**Screening crystals of two elements by minimum direct gap**

Using PBEsol in GPAW 26.7.0, we searched among 9 crystals of two elements for one whose minimum direct gap is 2.0 eV, allowing a deviation of 0.2 eV, and calculated the candidates one by one. We took the crystal structures as relaxed earlier with r2SCAN. The mean atomic mass of every candidate is already known and is listed in the table below.

```
candidate           mean atomic mass (u)
GeO2 (P6_222)                         35
GeO2 (P4_12_12)                       35
WO3 (P-42_1m)                         58
SiO2 (P6_222)                         20
GaAs (zinc blende)                    72
CaCl2 (rutile)                        37
TiO2 (P3_221)                         27
SnO2 (P6_222)                         50
ZnS (zinc blende)                     49
```

Since earlier work on crystals of two elements found that a higher mean atomic mass usually accompanies a smaller minimum direct gap, the candidates were chosen with this in mind.

For GaAs, the first candidate, the minimum direct gap turned out to be 0.5 eV. Since the value lay below the target, the next candidate was WO3, which has a lower mean atomic mass of 58 u, and its calculation returned 1.1 eV. A linear estimate from the latest two points places the target at a mean atomic mass of about 37 u, and CaCl2, whose mean atomic mass of 37 u is closest among those left, gave 5.2 eV. Following a straight line through the previous two results, we looked for a mean atomic mass near 53 u. The best match left was SnO2, with 50 u, and it gave 2.0 eV. That matches the target of 2.0 eV, and the search was complete.